At which biaxial strain in the (001) plane does the volume per atom of YMgAuPb (F-43m) reach 22.93 Å³, within 0.03 Å³? This was determined with MS2 calculations in GPAW. At -1, 0, +1 and +2 %, and at no other setting, runs could be performed.

The search begins at 0 %, where the result is 22.80 Å³. The value obtained so far is too low. Since stretching a crystal usually gives it more volume, the next run uses +2 %, which gives 23.19 Å³.

Next, +1 % is chosen as the available setting nearest to +0.7 %, where a straight line through the last two results meets the target. It gives 22.93 Å³. The result meets the target of 22.93 Å³ within the tolerance, which ends the search.